The goal is to find which of 8 crystals of space group Pmn2_1 has a minimum direct gap of 1.88 eV, within 0.03 eV. The minimum direct gap is calculated with PBE+D3(BJ) in GPAW, one candidate at a time.

Earlier calculations give the mean nearest-neighbour distance for every candidate. We collect them in the following table.

```
candidate  mean nearest-neighbour distance (Å)
Al2AsP                                  2.3845
Bi2PICl2                                2.7477
VReTeS3                                 2.4022
CuSbCl2F2                               2.1641
WMoSe3S                                 2.4875
PbO                                     2.2427
Ga2AsP                                  2.3972
SnO                                     2.1425
```

The choice of candidate follows earlier results. For crystals of space group Pmn2_1, the minimum direct gap mostly falls as the mean nearest-neighbour distance rises.

I started with VReTeS3. The calculation gives 0.74 eV.

The result falls short of the target. The next crystal needs a smaller mean nearest-neighbour distance. CuSbCl2F2 fits this with 2.1641 Å. Its result is 1.02 eV.

The last result is below the target. So I looked for a smaller mean nearest-neighbour distance. SnO has a mean nearest-neighbour distance of 2.1425 Å and gives 1.87 eV.

This crystal meets the target. No further candidates need to be checked.